Candidates with a given Debye temperature from crystals that contain vanadium

For 11 crystals that contain vanadium, the question is which one has a Debye temperature of 353.5 K, give or take 20.0 K. The Debye temperature of each candidate is calculated in turn with MACE-MPA-0 in MACE.

The following table lists the known mean atomic mass of each candidate.

```
candidate    structure  mean atomic mass (u)
TaNb4VC2N4          Cm                    57
VCdO3             Cmcm                    42
Ti3VCN3           Amm2                    31
Ta2NbVC2N2        P3m1                    70
VPt3        Cu3Au type                   159
ZrV2N3            C2/m                    39
TaVCo6            Cmmm                    73
TaNb2VC2            Cm                    74
VB2           P6_3/mmc                    24
HfVN2           P4/mmm                    64
VMn2Al         Heusler                    47
```

Earlier results for crystals that contain vanadium show that those with a higher mean atomic mass mostly have a lower Debye temperature. This guides the choice of candidates. The first candidate is VMn2Al, and its Debye temperature comes out as 530.8 K. The result exceeds the target. Moving to a higher mean atomic mass, the next candidate is TaNb2VC2 (74 u), which gives 414.3 K. With the result too high, VPt3 follows, having a higher mean atomic mass of 159 u. It gives 347.0 K. This crystal is the one that was looked for, found after three runs.